## Finding the strain along [001] under uniaxial stress that gives RuSn2 (I4/mcm) a chosen density

At what strain along [001] under uniaxial stress does the density of RuSn2 (I4/mcm) reach 9.369 g/cm³, to within 0.006 g/cm³? We answer this with calculations using PET-OMat-S in UPET. The set of available settings is limited to -3, -2, -1 and 0 %.

Starting at -2 %, we obtain 9.408 g/cm³. The current value is too high, and stretching a crystal usually lowers its density. This points towards -1 %, where the result is 9.372 g/cm³. That is within the tolerance, so the search finishes after two runs.